Crystals of three elements screened by elastic constant C11

Which of 14 crystals of three elements had an elastic constant C11 of 359.55 GPa, to within 20.00 GPa, was determined by calculating one candidate at a time with PBEsol in Quantum ESPRESSO 7.5. Before the search, the volume per atom of each candidate was known from earlier calculations. The values were these.

| candidate | structure | volume per atom (Å³) |
|---|---|---|
| LiPd2Sn | Heusler | 15.3 |
| TaV2W | Heusler | 14.7 |
| InBP2 | P-4m2 | 17.5 |
| Sc3GaPb | Pm-3m | 24.9 |
| CsLiSe | P4/nmm | 27.9 |
| TiVC2 | P4/mmm | 9.3 |
| Na3AsSe4 | I-43m | 24.3 |
| Hg2SeS | P3m1 | 27.2 |
| TiTa2Ru3 | P4/mmm | 15.0 |
| HfTa3C4 | Pm-3m | 11.2 |
| ZrRhAs | half-Heusler | 18.3 |
| AlAgTe2 | P-4m2 | 30.0 |
| Co4Si3Ge | R3 | 10.9 |
| Si3SnC4 | P-43m | 11.6 |

The choice of candidates followed earlier results for crystals of three elements, in which a larger volume per atom mostly came with a lower elastic constant C11.

The search started with CsLiSe, for which the result was 41.05 GPa. This was too low, so a crystal with a smaller volume per atom came next: InBP2, with 17.5 Å³. It gave 177.41 GPa. The result fell short of the target, and HfTa3C4, whose volume per atom was 11.2 Å³, was chosen for its smaller volume per atom. It gave 744.55 GPa. Following a straight line through the two latest results, the target lay at a volume per atom of about 15.5 Å³. LiPd2Sn, at 15.3 Å³, was the nearest of those left and gave 132.49 GPa. A linear estimate through the last two results suggested a volume per atom near 13.8 Å³. The nearest remaining candidate, TaV2W at 14.7 Å³, yielded 346.91 GPa. This was the crystal that had been looked for, and the search ended.